For Zr2Si3Sn2C3 (P3m1), we search for the pressure at which the mean nearest-neighbour distance equals 2.1150 Å within 0.0010 Å. All runs use PBEsol in GPAW. Only 0, 2, 4 and 6 GPa are available as settings for the runs.

The search begins at 0 GPa, which gives 2.1329 Å. We know that pressure usually brings the atoms closer together. With the current value too high, this points to 2 GPa, which yields 2.1236 Å. A linear estimate puts the target at about 3.8 GPa. The closest available setting is 4 GPa, which yields 2.1150 Å. We accept this result, since it falls within the tolerance around the target 2.1150 Å. The search ends after three runs.